The aim is to find the pressure giving AlInP2 (R3m) a minimum direct gap of 1.67 eV, accurate to 0.01 eV. Each run is a PBE+D3(BJ) calculation in ABINIT 10.8.3. The crystal structures were relaxed beforehand with PBEsol. We can run calculations at 0, 0.5, 1 and 2 GPa and at no other settings.

A first calculation at 1 GPa yields 1.70 eV.

Too high, then, and with one run there is no telling which direction helps. A run at 0 GPa follows and yields 1.63 eV.

A linear estimate from the last two runs gives about 0.57 GPa. The nearest setting we can use is 0.5 GPa, and it yields 1.67 eV.

The result lies within the tolerance, which ends the search after three runs.

The runs mentioned on this page are tabulated below in the sequence they were done.

```
pressure (GPa)  minimum direct gap (eV)
1                                  1.70
0                                  1.63
0.5                                1.67
```